The task is to pick, from 11 crystals that contain indium, a crystal with a band gap of 2.845 eV within 0.090 eV. We calculate the band gap with revPBE in Quantum ESPRESSO 7.5, one candidate at a time. All structures were first relaxed with PBEsol and then used as they were.

For each candidate, the mean atomic mass is known in advance, as listed here.

| candidate | structure | mean atomic mass (u) |
|---|---|---|
| In3P2N | Imm2 | 70.07 |
| Li4In2SbAs | P4/mmm | 56.76 |
| InP | wurtzite | 72.90 |
| AlIn2P3 | Imm2 | 58.26 |
| GaInAsN | R3m | 68.37 |
| AlGaIn2P4 | Cm | 56.28 |
| Ga3InO6 | R3 | 42.00 |
| Al4GaIn3O12 | R3 | 35.70 |
| ScInCu2O4 | P2/m | 43.86 |
| InAgO3 | R3m | 54.14 |
| InN | wurtzite | 64.41 |

For crystals that contain indium, a higher mean atomic mass mostly goes with a smaller band gap, as earlier results show. We use this to choose among the candidates.

For Ga3InO6, the first candidate, the result is 2.328 eV.

Since the result is too low, we move to Al4GaIn3O12, whose mean atomic mass of 35.70 u is lower. Its result is 2.869 eV.

This crystal is the one we were looking for, found after two runs.